The maximum zone-centre phonon frequency without LO shift of 9 crystals that contain lanthanum is computed candidate by candidate at the HSE06 level in the unnamed code until a value of 783.9 cm⁻¹ within 20.0 cm⁻¹ is obtained.

Earlier calculations provide the mean nearest-neighbour distance of every candidate, and these values are collected below.

```
candidate,structure,mean nearest-neighbour distance (Å)
La4TeSO4,Cmmm,2.588
LaLuS3,Pnma,2.689
LaGe2,I4_1/amd,2.783
LaWO4,Cmmm,2.018
La3YO,Pm-3m,2.813
La3GaO,Pm-3m,2.709
La2TaN3O,Immm,2.140
LaSi2,I4_1/amd,2.590
Ba2LaTaO6,C2/m,2.176
```

The choice of candidates is guided by earlier results for crystals that contain lanthanum, in which those with a larger mean nearest-neighbour distance mostly show a lower maximum zone-centre phonon frequency without LO shift.

1. La4TeSO4 is calculated first and gives 546.5 cm⁻¹.
2. As the result is too low, Ba2LaTaO6 is calculated next, its mean nearest-neighbour distance of 2.176 Å being smaller. It yields 793.5 cm⁻¹.

This result is within the tolerance, so this crystal was identified as the one sought.